The question is at which biaxial strain in the (0001) plane the in-plane stress of BiTe (R-3m) reaches -0.36 GPa, within 0.05 GPa. It is answered by vdW-DF-cx calculations in SIESTA. The runs are restricted to -1, -0.5, +0.5 and +1 %.

The search is started at -1 %, where -0.51 GPa results. It is known that more stretching needs more tensile stress. With the current value too low, the search was therefore moved to +0.5 %, which gave 0.31 GPa. The linear estimate from the last two runs is about -0.73 %. At -0.5 %, the closest setting available, -0.25 GPa is obtained. Between the neighbouring settings -1 % and -0.5 % the target of -0.36 GPa is crossed, yet neither result falls within the tolerance. The best result, -0.25 GPa, was obtained at -0.5 %. If a straight line is drawn between the two results, -0.36 GPa is reached at about -0.71 %.

For reference, all runs are collected below in the order in which they were made.

| strain (%) | in-plane stress (GPa) |
|---|---|
| -1 | -0.51 |
| 0.5 | 0.31 |
| -0.5 | -0.25 |